Searching films with (11-20) faces for a target ionisation energy

Aim of this experiment: find, among 13 films with (11-20) faces, one with an ionisation energy of 6.63 eV (tolerance 0.07 eV). Method: LDA in SIESTA, one candidate after the other. We took the crystal structures from an earlier relaxation with PBEsol. Previous calculations provide the band gap of all candidates, and we summarise them in the table that follows.

```
candidate	crystal structure	film	band gap (eV)
Zn2SeS(11-20)	R3m	5.8 Å	2.32
Si3Ge2Sn(11-20)	P3m1	8.1 Å, H-capped	1.18
Pb5Te2S3(11-20)	R-3m	8.6 Å	1.01
InGaZnO4(11-20)	R3m	8.3 Å	1.46
InBAs2(11-20)	R3m	5.7 Å	0.42
Ge(11-20)	P6_3/mmc	10.0 Å, H-capped	1.13
AlGa2In2P5(11-20)	R3m	6.0 Å	0.48
YAlO3(11-20)	R-3c	5.3 Å	4.06
GeSnSeS(11-20)	R3m	4.0 Å	1.03
AlGaIn2Sb4(11-20)	P3m1	6.7 Å	0.56
ZnCdO2(11-20)	P3m1	10.1 Å	0.75
Al2SbAs(11-20)	R3m	8.4 Å	0.85
GaAlAs2(11-20)	R3m	4.0 Å	1.73
```

The choice is guided by earlier results for films with (11-20) faces. In those, crystals with a larger band gap mostly show a higher ionisation energy.

For Si3Ge2Sn(11-20), the first candidate, the ionisation energy is 4.69 eV. The value falls short of the target. A candidate with a larger band gap is YAlO3(11-20) (4.06 eV), and its result is 6.61 eV. This value matches the target of 6.63 eV, so the crystal is the one sought, and we stop here.